At which biaxial strain in the (001) plane does the volume per atom of Zn2CdS3 (I-4m2) come to 21.558 Å³, give or take 0.040 Å³? We answer this with Stillinger-Weber runs in LAMMPS 22 Jul 2025. The available settings are limited to -2, -1, 0, +1 and +2 %, and the answer must be sought among these.

Starting point 0 %, result 21.348 Å³. The value so far is too low. Since stretching a crystal usually gives it more volume, the next run uses +2 %, which gives 21.743 Å³.

The linear estimate says about +1.1 %. We ran the nearest available setting, +1 %, and got 21.547 Å³. This falls within the tolerance of the target, and the search ends after three runs.